Calculations with WC in Elk search 10 crystals of three elements for an effective hole mass of 0.434 mₑ, within 0.030 mₑ. One candidate is calculated at a time. The geometries come from an earlier relaxation with PBE. Earlier calculations provide the minimum direct gap of all candidates. They are collected in the table below.

```
candidate             minimum direct gap (eV)
Sc2GaN3 (P-3m1)                         1.966
Zn2TeSe (P3m1)                          0.315
K3SI (R3)                               1.845
Sc2InN3 (P-3m1)                         2.068
LiInTe2 (P-4m2)                         0.720
GeSnS2 (R3m)                            0.342
NaLiS (half-Heusler)                    2.935
Sc2AlN3 (P-3m1)                         1.806
Al2CS (R3m)                             1.748
Li3SI (R3)                              3.419
```

Earlier results for crystals of three elements suggest a rule. A larger minimum direct gap mostly comes with a larger effective hole mass. Candidates were chosen with this in mind.

The search starts with Zn2TeSe. The result is 0.161 mₑ. The result is too low. The next crystal, LiInTe2, has a larger minimum direct gap of 0.720 eV. It yields 0.292 mₑ. This is too low. A crystal with a larger minimum direct gap is next. This is Sc2AlN3, with a minimum direct gap of 1.806 eV. It gives 0.432 mₑ. The crystal meets the condition. The search took three runs.